# Which biaxial strain in the (001) plane gives GaP (zinc blende) the density I want

Goal: a density of 4.04 g/cm³ for GaP (zinc blende), within 0.01 g/cm³, by adjusting the biaxial strain in the (001) plane. Calculations: rSCAN, GPAW. The only settings available for runs are -1.5, -0.75, 0, +0.75 and +1.5 %.

I began with 0 % and got 4.07 g/cm³. The result so far is too high. Since stretching a crystal usually lowers its density, I moved to +0.75 %, which gives 4.04 g/cm³. This lies within the tolerance, which ends the search after two runs.